For TaGeSnC (P3m1), the pressure is sought at which the density comes to 8.715 g/cm³, with a tolerance of 0.050 g/cm³. The runs are PET-MAD-S 1.6 calculations performed in UPET 0.3.1. Only the settings 0, 3, 6 and 12 GPa are accessible to the calculations.

The first run, at 0 GPa, gives 8.450 g/cm³.

The current value is too low. It is known that pressure raises the density. The search therefore moves to 6 GPa, which yields 8.966 g/cm³.

Linear estimation from the last two results places the target near 3.1 GPa. The closest setting available is 3 GPa, where the value is 8.717 g/cm³.

Since this is within the tolerance, the search terminates here, having required three runs.